Calculations at the PET-OMat-S level in UPET are used here to find, one by one, which of 14 crystals of space group Pnma has a formation energy of -0.651 eV/atom, within 0.050 eV/atom.

Each candidate's mean nearest-neighbour distance, taken from earlier calculations, appears in the following table.

```
candidate,mean nearest-neighbour distance (Å)
MnB,1.9873
HfMoSi,2.5894
Pd2Ge,2.5083
Pt2Si,2.4022
Co2Si,2.3040
Co2Ge,2.3723
Fe3C,1.9822
Co3C,1.9447
NiAgP,2.4297
BaZrS3,2.6810
NiB,1.9528
Co2As,2.3122
BaHfTe3,3.0021
ScCoSi,2.4559
```

Guiding the choice is a rule from earlier results for crystals of space group Pnma: as mean nearest-neighbour distance rises, formation energy mostly falls. The search begins with Pd2Ge, which gives -0.522 eV/atom. Since the result is too high, HfMoSi is chosen next for its larger mean nearest-neighbour distance of 2.5894 Å, and it gives -0.696 eV/atom. Being within the tolerance, this crystal concludes the search.